The question was what biaxial strain in the (001) plane brings the volume per atom of RuO2 (rutile) to 10.087 Å³, give or take 0.010 Å³. I searched for the answer with PBEsol in the unnamed plane-wave code. I can't choose the setting freely. The runs can be done at -2.25, -1.5, -0.75 and 0 % and at no other values.

I began with 0 %, which gave 10.278 Å³. The value so far was too high. Since stretching a crystal usually gives it more volume, I knew which side to go to, and the next run at -1.5 % gave 10.082 Å³. Close enough to the target, so I stopped here. Interpolating between the runs, exactly 10.087 Å³ would be reached at about -1.462 %.